This entry searches 14 crystals of space group Cmmm for a shear modulus of 139.81 GPa, within 6.00 GPa. Each candidate is calculated in turn with r2SCAN in VASP. Earlier calculations give the mean nearest-neighbour distance of each candidate. They are listed below.

| candidate | mean nearest-neighbour distance (Å) |
|---|---|
| SnPb3Se4 | 3.055 |
| Si3SnO8 | 1.804 |
| Hg4TeSe3 | 2.893 |
| AuPd3 | 2.800 |
| NbSi | 2.590 |
| ScNbO4 | 1.997 |
| HfSnO4 | 2.069 |
| AlMo | 2.693 |
| GeSn3O8 | 1.969 |
| Si3GeO8 | 1.777 |
| Ge4TeSe3 | 2.825 |
| SnPb3Te4 | 3.231 |
| TaNbAl6 | 2.708 |
| SnSiO4 | 1.833 |

The choice is guided by earlier results for crystals of space group Cmmm. In these, a larger mean nearest-neighbour distance mostly comes with a lower shear modulus.

SnPb3Se4 is calculated first. It gives 30.12 GPa.

The value falls short. Moving to a smaller mean nearest-neighbour distance, the next candidate is HfSnO4 (2.069 Å). It gives 105.19 GPa.

Too low. Si3GeO8 is chosen next for its smaller mean nearest-neighbour distance of 1.777 Å. The result is 203.76 GPa.

Linear estimate from the last two results: mean nearest-neighbour distance of about 1.966 Å. Nearest remaining candidate: GeSn3O8, at 1.969 Å. Result: 109.20 GPa.

The last two points, joined by a straight line, reach the target near a mean nearest-neighbour distance of 1.907 Å. SnSiO4 is the nearest candidate left (1.833 Å). It gives 140.45 GPa.

This crystal is the one sought. The search ends.